We have been determining, by calculation with PBEsol in SIESTA 5.4.2, which pressure gives VInSnC (P3m1) a density of 6.39 g/cm³ to within 0.01 g/cm³. The calculations could only be carried out at 0, 0.5, 1, 1.5 and 2 GPa, so the answer has to be read from these settings.

We began at 0 GPa and obtained 6.33 g/cm³. The value obtained so far was too low, and since pressure raises the density, the search moved to 0.5 GPa, which gave 6.39 g/cm³. The result matches the target of 6.39 g/cm³ within the tolerance, and with two runs made the search was finished.